Among 12 crystals of space group P4/mmm, one with a density of 9.041 g/cm³, within 0.200 g/cm³, was sought. Each candidate was calculated in turn with SevenNet-0 in SevenNet.

The table below lists the known mean atomic mass of each candidate.

```
candidate   mean atomic mass (u)
Co6WMo                     79.17
Mn6GaSnC2                  54.21
ZrInCN                     58.02
NbFePb2O6                  65.91
LuPb2AsO6                  76.03
Fe3CoNi2                   57.31
Al2CuIrRu2                 85.31
Ba2CoNiO5                  52.48
Ga2Ni2N                    54.17
MgCdS2                     50.21
Ba2TiPbO6                  62.57
ZrNbMo2N4                  54.01
```

Earlier results for crystals of space group P4/mmm showed that those with a higher mean atomic mass mostly had a higher density. This guided the choice of candidates.

1. First, ZrNbMo2N4 was calculated: 8.220 g/cm³.
2. Since the value fell short of the target, Fe3CoNi2, with its higher mean atomic mass of 57.31 u, was taken next, giving 8.435 g/cm³.
3. Drawing a straight line through the last two results gave a mean atomic mass of about 66.61 u. NbFePb2O6, at 65.91 u, was closest among those left and gave 8.196 g/cm³.
4. Against the rule of thumb, NbFePb2O6 took the result further from the target. The mean atomic mass was clearly not the only factor, and the search continued. Being too low, the result pointed to a higher mean atomic mass. LuPb2AsO6 (76.03 u) was calculated next and gave 9.167 g/cm³.

Its result matched 9.041 g/cm³ within the tolerance, which made it the crystal looked for.